The target was a density of 9.5 g/cm³, within 0.2 g/cm³, among 8 crystals of two elements. Calculations used AM05 in VASP, one candidate at a time.

For all candidates, the mean atomic mass was known beforehand:

```
candidate,structure,mean atomic mass (u)
SrBi3,Cu3Au type,179
BaSi,Cmcm,83
YSb,rock salt,105
TaSe2,CdI2 type,113
InPd,rock salt,111
GaF,zinc blende,44
ScGa3,Cu3Au type,64
BAs,zinc blende,43
```

For crystals of two elements, earlier results indicated that the density was mostly higher when the mean atomic mass was higher. Candidates were picked on that basis.

The search began with BAs, which gave 5.2 g/cm³. Too low. A higher mean atomic mass was sought, and TaSe2, at 113 u, gave 8.4 g/cm³. Below target, so the search moved to a higher mean atomic mass: SrBi3 (179 u) gave 9.5 g/cm³. This was the crystal sought, and the search for 9.5 g/cm³ ended after three runs.